### Among crystals that contain lanthanum, a crystal with the wanted band gap

The task is to find, among 17 crystals that contain lanthanum, a crystal with a band gap of 6.27 eV within 0.20 eV. We calculate one candidate after another with HSE06@PBE, using GPAW 26.7.0. We first relax all structures with PBEsol and then carry out the calculations on them.

Before the search, we collect the known mean atomic mass of every candidate in a table.

```
candidate           structure  mean atomic mass (u)
KLaZr2O6                 Pmm2                    46
Ca3LaTa3O12               R3m                    52
LaNbO4                   C2/c                    49
NaLaSe2                  R-3m                    80
LaTaO4                   C2/m                    64
LiLaW2O8                  I-4                    53
LaSF                   P4/nmm                    63
LaYGa2O6               P4/mmm                    46
LaYAl2O6                 Imm2                    38
LaY3O6                     Cm                    50
LaAlO3       cubic perovskite                    43
NaLaZn4P4                P2/m                    55
LaNbO4                 I4_1/a                    49
Ba2LaAg5O6               C2/m                    75
LaAlO3               P6_3/mmc                    43
NaLaTa2O7              P4/mmm                    58
SrLaInO4                 I4mm                    58
```

Earlier results show a trend for crystals that contain lanthanum. When their mean atomic mass is higher, their band gap is mostly smaller, so I let this guide the choice.

The search opens with LaYGa2O6, which gives 4.83 eV.

The value falls short of the target. We therefore try LaYAl2O6, which has a lower mean atomic mass of 38 u, and obtain 6.09 eV.

This matches 6.27 eV within the tolerance, so the search ends here after two runs.